Finding the biaxial strain in its plane that gives Sn4Se3S5 (single layer) a chosen minimum direct gap

The question is which biaxial strain in its plane brings the minimum direct gap of Sn4Se3S5 (single layer) to 1.133 eV, within 0.009 eV. Runs with PBEsol+D3 in PySCF are used to find it. Before these calculations, all structures were relaxed with PBEsol. Each calculation must use one of the settings 0, +1.2, +2.4 and +4.8 %. Settings outside this list are not available.

The search begins at 0 %, which gives 1.032 eV.

The first run was made at an extreme setting. Its result was too low. This left only the settings on one side as candidates. The next choice was +2.4 %, which gave 1.137 eV.

The target was 1.133 eV, and this result lies within the tolerance. The search therefore ends.

Interpolation between the calculated points gives about +2.31 % for exactly 1.133 eV.